Matching a prescribed volume per atom within a set of crystals that contain ruthenium

Using Quantum ESPRESSO with PBE, volume per atom is calculated candidate by candidate to find which of 12 crystals that contain ruthenium reaches 10.914 Å³ within 0.200 Å³.

For every candidate, mean atomic mass is known in advance:

```
candidate          mean atomic mass (u)
Al2RhRu (Pm)                         64
Nb2RuN3 (P-3m1)                      55
TiTaRu2 (Heusler)                   108
InRu2W (Heusler)                    125
Sr3Ru2O7 (I4/mmm)                    48
TiNb3Ru4 (Cmmm)                      91
IrRuO4 (Cmmm)                        60
PdRuGe2 (Pmn2_1)                     88
RuMo4 (I4/mmm)                       97
CoRuSi4 (P4/mmm)                     45
CoNiRu2 (P3m1)                       80
TiNbRu2 (Heusler)                    86
```

The choice of candidates relies on a trend from earlier results for crystals that contain ruthenium: a higher mean atomic mass mostly goes with a larger volume per atom.

The first candidate, CoNiRu2, gives a volume per atom of 12.603 Å³. Next is IrRuO4, whose mean atomic mass of 60 u is lower. Its result is 10.780 Å³. With this, the crystal sought is found after two runs.